Calculations at the PBEsol level in Quantum ESPRESSO 7.5 were used to locate the pressure at which HfTi3Si2Ge2 (Pm) attains a lattice parameter c of 6.596 Å, to within 0.005 Å. Runs can be carried out only at 0, 1.5, 3, 4.5 and 6 GPa, with no intermediate settings.

A first calculation at 0 GPa gives a value of 6.645 Å. With the current value too high, the choice of the next setting follows from the fact that pressure usually shortens the lattice parameters. Accordingly, 1.5 GPa is calculated next and yields 6.619 Å. From a straight line through the last two points, the target should lie at roughly 2.8 GPa. The run at 3 GPa, the nearest setting available, yields 6.594 Å. With this result inside the tolerance, the search stops, having taken three runs in total.

For completeness, every run discussed in this section is collected in the following table in chronological order.

```json
[
  {"pressure (GPa)": 0, "c (Å)": 6.645},
  {"pressure (GPa)": 1.5, "c (Å)": 6.619},
  {"pressure (GPa)": 3, "c (Å)": 6.594}
]
```